We search for the pressure at which the lattice parameter a of TcN (Pm-3m) reaches 4.0046 Å within 0.0010 Å, using PBEsol calculations in SIESTA. The available settings are limited to 0, 1.5, 3 and 6 GPa.

The first run, at 0 GPa, gives 4.0098 Å. We know that pressure usually shortens the lattice parameters. As the present value is too high, the search continues with 1.5 GPa and obtains 4.0041 Å. This satisfies the tolerance, and the search concludes.